# Effect of shear strain between [001] and [110] on the minimum direct gap of Pb2SeS (P4/mmm)

Goal: find the shear strain between [001] and [110] at which Pb2SeS (P4/mmm) has a minimum direct gap of 0.41 eV, within 0.01 eV. We use r2SCAN calculations in the unnamed plane-wave code. The data set covers 0, +1.5, +3 and +4.5 % and no other settings.

The first run, at 0 %, gives 0.56 eV. The first run used a setting at one end of the range. Its result was too high. Only settings on one side are left. The next run uses +3 % and gives 0.48 eV. A linear estimate from the last two runs gives about +5.6 %. We run at the nearest setting, +4.5 %, and get 0.41 eV. The result is within the tolerance, so no further run is needed.